The question is this. Which of 10 crystals with the zinc-blende structure has a band gap of 7.64 eV, within 0.20 eV? The band gap is calculated for one candidate at a time, with PW91 in GPAW 26.7.0. Each structure had first been relaxed with a different method, PBEsol. The table gives the mean atomic mass of each candidate. These values are known in advance.

| candidate | mean atomic mass (u) |
|---|---|
| CdTe | 120.00 |
| MgO | 20.15 |
| BSb | 66.28 |
| BeO | 12.51 |
| BN | 12.41 |
| BAs | 42.87 |
| CdS | 72.23 |
| BP | 20.89 |
| CdO | 64.20 |
| CoGe | 65.78 |

The choice is guided by a trend. For crystals with the zinc-blende structure, those with a higher mean atomic mass mostly show a smaller band gap. First, BP is calculated. Its band gap is 1.40 eV. The value is too low. A lower mean atomic mass is called for, so BeO comes next (12.51 u). The result is 7.54 eV. The search is complete after two runs. This is the crystal sought.